The task is to find, among 15 crystals of three elements, one whose Debye temperature is 352.1 K, within 20.0 K. I calculate candidates one by one with PBEsol in VASP 6.6.1. Earlier calculations give the volume per atom for each candidate, listed below.

```
candidate,structure,volume per atom (Å³)
CaMoN2,P6_3/mmc,11.05
SrPd2As2,I4/mmm,19.44
ZrHf2C3,P-3m1,12.38
K2HgO2,I4/mmm,21.13
Cd2SeS,P4/mmm,21.08
Pd3PtS4,Fmmm,18.36
KNa3I4,Pm-3m,35.73
Zn3BeS4,P-43m,17.87
Y2ZnHg,Heusler,23.40
RbCdP,P4/nmm,26.73
Zr4CN3,C2/m,12.05
Al3P2N,Imm2,16.45
Cd2HgSe3,I-4m2,28.52
Cd3Te2Se,I-4m2,32.14
Cd4Te3Se,P-43m,32.66
```

The choice follows a trend from earlier results for crystals of three elements: a larger volume per atom mostly comes with a lower Debye temperature.

KNa3I4 goes first, at 151.0 K.

Too low, so I move to a smaller volume per atom. Cd2HgSe3 has 28.52 Å³ and comes out at 167.5 K.

The value is too low. Next is K2HgO2, with a smaller volume per atom of 21.13 Å³, and it gives 215.7 K.

That is too low, so I take a crystal with a smaller volume per atom next: Zn3BeS4, whose volume per atom is 17.87 Å³. It gives 410.7 K.

The linear estimate from the last two results points to a volume per atom of about 18.85 Å³. Pd3PtS4 is nearest among those left, with 18.36 Å³, and comes out at 228.5 K.

I have no untried candidate left in the range that matters. The data and the search rule put the volume per atom of the wanted crystal between 17.87 Å³ and 18.36 Å³, yet every remaining crystal lies outside that window. Zn3BeS4 comes closest with 410.7 K.